Target: a band gap of 2.162 eV, within 0.100 eV, among 12 crystals of space group P-3m1 that contain oxygen. Calculations run one candidate at a time, with PBE in VASP 6.6.1. Formation energy of each candidate, from earlier calculations:

```
candidate    formation energy (eV/atom)
Ba4Nb2O9                         −2.896
ScMnAu2O4                        −1.632
K3Ta2NbO9                        −2.632
La3Al2GaO9                       −3.080
Na2CoNiO4                        −1.214
BaSr2Pb3O9                       −1.629
ZrHfTaO6                         −3.040
Sr2Li2Mg2O5                      −2.347
RbK2Cr2AgO8                      −1.815
HfCdCu2O4                        −1.387
Ba2MnSnO6                        −2.138
ZrHf2O6                          −3.449
```

Guide for the choice: in earlier results for crystals of space group P-3m1 that contain oxygen, formation energy and band gap mostly move in opposite directions, a higher formation energy with a smaller band gap.

Na2CoNiO4 is calculated first and gives 0.000 eV. Since the value is too low, Sr2Li2Mg2O5 is tried next for its lower formation energy of −2.347 eV/atom. It gives 3.245 eV. Following a straight line through the last two results, a formation energy of about −1.969 eV/atom should fit. RbK2Cr2AgO8, with −1.815 eV/atom, is the nearest remaining and gives 2.304 eV. A straight line through the last two results puts the target at a formation energy of about −1.735 eV/atom. Of those left, ScMnAu2O4 comes nearest (−1.632 eV/atom) and gives 0.000 eV. Target 2.162 eV not reached. The rule behind the search and the results to date point to a formation energy between −1.815 eV/atom and −1.632 eV/atom. No untried candidate lies there. The closest result came from RbK2Cr2AgO8, with 2.304 eV.